Share of As replaced by P and the mean nearest-neighbour distance of Ga3SbAs2 (Imm2): locating a target value

Find the share of As replaced by P for which the mean nearest-neighbour distance of Ga3SbAs2 (Imm2) equals 2.4342 Å, within 0.0050 Å. The calculations use PBEsol and run in VASP. A calculation is possible at 0, 25, 50, 75 and 100 %, but at no other setting.

First, a run at 25 %. This gives 2.4442 Å. This is too high. One run does not show which way to go. So a second run is made at 0 %. It gives 2.4797 Å. The value moved away from the target. We therefore try 50 % instead. It gives 2.4210 Å. The search ends without a match. The results for 25 % and 50 % lie on either side of 2.4342 Å. Both miss the tolerance. We report 25 %, which comes closest with 2.4442 Å. Drawing a straight line between the two results gives about 36 % for the target.